We want the shear strain ε_xz at which Ga2O3 (corundum) has an energy above the undeformed crystal of 1.3 meV/atom, to within 0.2 meV/atom. The runs below use PBEsol in the unnamed plane-wave code. For this question, the choice is limited to +0.4, +0.8, +1.2, +1.6 and +2 %, since those are the only settings at which runs are possible.

Starting at +0.4 %, we obtain 0.2 meV/atom.

The current value is too low, and the energy rises as the crystal is deformed further. This points to +1.2 % as the next setting. The run gives 1.4 meV/atom.

This is acceptably close to the target of 1.3 meV/atom, so the search is complete.